Which strain along [001] under uniaxial stress gives NbI2O (C2) a mean nearest-neighbour distance of 2.3298 Å, allowing 0.0005 Å? The answer comes from calculations with r2SCAN+rVV10, run in the unnamed plane-wave code. Runs can only be done at -3, -2, -1 and 0 %. Nothing in between is available.

The search begins at 0 %, with a result of 2.3370 Å.

The value so far is too high. Since stretching a crystal usually moves its atoms apart, the next run moves to −2 %, which gives 2.3300 Å. This meets the tolerance, which ends the search after two runs.